# Matching a wanted minimum direct gap within crystals that contain molybdenum

Among 14 crystals that contain molybdenum, we look for one with a minimum direct gap of 1.21 eV, within 0.02 eV. Each candidate is calculated in turn with LDA in Quantum ESPRESSO 7.5. Before these calculations, the crystal structures had been relaxed with r2SCAN+D3(BJ).

For every candidate, the mean atomic mass is known in advance:

```
candidate   structure  mean atomic mass (u)
W2Mo2SeS7          Pm                 71.91
Mo2TeSe2S      P2_1/m                 84.92
ZrMo2O8          C2/m                 37.37
WMoTeSe3         P3m1                107.38
WMoTe2S2           Cm                 99.85
W2Mo2Se3S5       P3m1                 79.73
VReMo2S8         Imm2                 57.13
Mo2Se3S          P3m1                 76.81
WMo3Se2S6          Pm                 68.50
WMo3Se2S6        Imm2                 68.50
MoSeS            C2/m                 68.99
Mo2TeSe3         Imm2                 92.74
TaReMo2S8        Pmm2                 67.96
MoTeSe         P6_3mc                100.84
```

For crystals that contain molybdenum, previous calculations show a trend: as the mean atomic mass rises, the minimum direct gap mostly falls. A higher mean atomic mass therefore suggests a smaller minimum direct gap.

The first candidate is WMoTe2S2, with a minimum direct gap of 1.09 eV. The result is below the target. We turn to Mo2TeSe3, whose mean atomic mass is lower at 92.74 u, and obtain 0.91 eV. The result for Mo2TeSe3 moved away from the target, against the rule of thumb. So the mean atomic mass is not all that counts, and the search continues. To raise the result, we choose Mo2TeSe2S, whose mean atomic mass of 84.92 u is lower. The calculation gives 1.21 eV. The result for Mo2TeSe2S, 1.21 eV, meets the target of 1.21 eV after three runs.